Target: a Young's modulus of 95.35 GPa for YCu (CsCl type), within 0.90 GPa. The setting varied is share of Y replaced by Sc, and the Young's modulus is calculated with PET-OMAD-S using UPET 0.3.1. Only the following settings can be checked: 0, 25, 50, 75 and 100 %.

At 0 %, the starting point, the result is 87.45 GPa.

Too low at the extreme setting means every candidate left lies on one side of it. The next run uses 50 % and returns 95.37 GPa.

This lies within tolerance of the target of 95.35 GPa, and the search ends after two runs.